Selection by effective electron mass among crystals of space group R3

Among 11 crystals of space group R3, one with an effective electron mass of 0.6 mₑ, within 0.1 mₑ, is sought. The effective electron mass is calculated for one candidate at a time at the PBEsol level with CP2K.

Values of the band gap from earlier calculations are given below for all candidates.

| candidate | band gap (eV) |
|---|---|
| TiCd2SnO6 | 1.92 |
| Nb2SnO6 | 2.10 |
| Nb2GeO6 | 1.94 |
| Al3InO6 | 3.59 |
| Sc2AlGaSe6 | 0.74 |
| AlIn3O6 | 1.50 |
| Ga2InBiO6 | 1.81 |
| ScAl2InS6 | 1.87 |
| AlGaIn2S6 | 0.82 |
| Nb2PbO6 | 2.65 |
| MgZnSn2O6 | 1.48 |

Earlier results for crystals of space group R3 show that a larger band gap mostly goes with a larger effective electron mass, and this trend is used to guide the choice of candidates. For AlGaIn2S6, chosen as the starting candidate, the effective electron mass is found to be 0.1 mₑ. As the result is too low, MgZnSn2O6 is calculated next, its band gap of 1.48 eV being larger. It yields 0.2 mₑ. A larger band gap is sought next because the value is too low, and Ga2InBiO6, with a band gap of 1.81 eV, gives 0.6 mₑ. This result is within the tolerance, so this crystal was identified as the one sought.